Out of 11 crystals of three elements, which has a maximum zone-centre phonon frequency without LO shift of 264.7 cm⁻¹, within 30.0 cm⁻¹? I computed candidates one after another with SevenNet-l3i5 in SevenNet 0.13.0.

Previous calculations provide the mean nearest-neighbour distance for each candidate, listed below.

| candidate | structure | mean nearest-neighbour distance (Å) |
|---|---|---|
| Sc2ZnSi | P4/mmm | 2.840 |
| Sr2AsF | P4/mmm | 2.721 |
| La2ScIn9 | P-3m1 | 3.223 |
| TaWC2 | P4/mmm | 2.217 |
| AuBiO3 | Ama2 | 2.092 |
| GdAlO3 | C2/m | 1.990 |
| TaSbO5 | C2/m | 1.948 |
| InAgSe | P4/mmm | 2.836 |
| ZnCdH4 | Cmmm | 1.857 |
| LiInO2 | Cmmm | 2.021 |
| TiCo6W | P-6m2 | 2.494 |

Earlier results for crystals of three elements show that a larger mean nearest-neighbour distance mostly goes with a lower maximum zone-centre phonon frequency without LO shift, which guides the choice here.

Starting with Sr2AsF: 211.9 cm⁻¹. Fell short. Next, TiCo6W, whose mean nearest-neighbour distance is smaller at 2.494 Å, gives 275.0 cm⁻¹. It matches 264.7 cm⁻¹, which ends the search after two runs.